We search 12 crystals of space group Cmmm for a volume per atom of 20.0 Å³, within 0.4 Å³, running PBE in VASP 6.6.1 for one candidate at a time.

For each candidate, the mean atomic mass is known in advance:

```
candidate	mean atomic mass (u)
Sc2TaF3	55
SiSn4	101
CaSi2N2	25
Al4Cl	29
Si3B4	18
LiSi4	24
BaHf2O4	80
ScAl3	31
B2P	18
LiC2	10
LiTaS3	57
SmF	85
```

Among crystals of space group Cmmm, a higher mean atomic mass has mostly gone with a larger volume per atom in earlier results, and this guides which candidate we try.

The calculation for CaSi2N2, our first candidate, gives a volume per atom of 21.2 Å³. That result is too high, so a crystal with a lower mean atomic mass comes next: Si3B4, whose mean atomic mass is 18 u. It gives 12.3 Å³. From the last two results, a linear estimate places the target at a mean atomic mass of about 24 u. Among the candidates left, LiSi4 with 24 u is nearest. It gives 18.6 Å³. The search ends here without a match. Going by the results so far and the rule that guided the search, the crystal we want should have a mean atomic mass between 24 u and 25 u, but none of the untried candidates falls in that range. The closest result came from CaSi2N2, at 21.2 Å³.